Using PBE in VASP 6.6.1, we look for the share of Te replaced by S at which Ge2Sb2Te3Se2 (Cm) has a mean nearest-neighbour distance of 2.73 Å, give or take 0.01 Å. In this workflow the setting can take the values 0, 33.3, 66.7 and 100 % and nothing in between.

The search begins with a run at 33.3 %, which gives 2.64 Å.

The value is too low. With only one run we cannot tell the direction, so we try 0 % next and get 2.73 Å. With that, the target is reached within the tolerance and the workflow stops.